# Searching films with (11-20) faces for a given electron affinity

The task is to find a crystal with an electron affinity of 4.41 eV, within 0.09 eV, among 11 films with (11-20) faces. Each candidate is calculated separately with PBE in Quantum ESPRESSO. For each candidate, the band gap is already known from previous calculations. The table below shows these values.

| candidate | crystal structure | film | band gap (eV) |
|---|---|---|---|
| InCuO2(11-20) | R-3m | 6.7 Å | 0.29 |
| Sr2IBrCl2(11-20) | R3m | 4.8 Å | 4.09 |
| Y4CdAs4S(11-20) | R3m | 4.5 Å | 0.89 |
| GeSnTeSe(11-20) | R3m | 6.3 Å | 0.53 |
| B2PN(11-20) | P3m1 | 5.8 Å | 0.87 |
| SnPbSeS(11-20) | R3m | 6.4 Å | 0.47 |
| Al4C3(11-20) | R-3m | 8.4 Å | 0.98 |
| CaAl2Ge2(11-20) | P-3m1 | 4.2 Å | 0.78 |
| K2PdC2(11-20) | P-3m1 | 7.8 Å | 0.89 |
| Na3BrCl2(11-20) | P-6m2 | 6.0 Å | 3.99 |
| Hg5Te2Se2S(11-20) | R3m | 6.8 Å | 0.68 |

Among films with (11-20) faces, a larger band gap has in earlier results mostly gone together with a smaller electron affinity. The search draws on this tendency.

For Al4C3(11-20), the first candidate, the calculation yields 3.78 eV. This is too low, so a crystal with a smaller band gap comes next. It is InCuO2(11-20), with a band gap of 0.29 eV, and it gives 4.44 eV. This value is close enough to the target of 4.41 eV. The search among the crystals ends here.